### Search among crystals of two elements for a chosen Young's modulus

The aim is to find, among 8 crystals of two elements, a crystal whose Young's modulus is 277.69 GPa to within 10.00 GPa. The Young's modulus was computed with optB88-vdW in SIESTA, one candidate at a time. Earlier calculations give the formation energy of every candidate. These values are collected in the table below.

```
candidate           formation energy (eV/atom)
CdS (rock salt)                          -0.75
TiPt3 (Cu3Au type)                       -0.88
HgTe (wurtzite)                          -0.17
Na2Zn (I4/mcm)                            0.00
TiPd3 (Cu3Au type)                       -0.65
CoSi2 (fluorite)                         -0.36
ZrN (rock salt)                          -2.19
LaCd (CsCl type)                         -0.34
```

For crystals of two elements, earlier results indicate that the Young's modulus is mostly lower where the formation energy is higher. The choice of candidates follows this trend.

The first candidate is Na2Zn, whose Young's modulus comes out as 31.51 GPa. This is below the target, so we turned to TiPt3, whose formation energy of -0.88 eV/atom is lower. Its result is 278.42 GPa. With this result, the crystal is identified after two runs.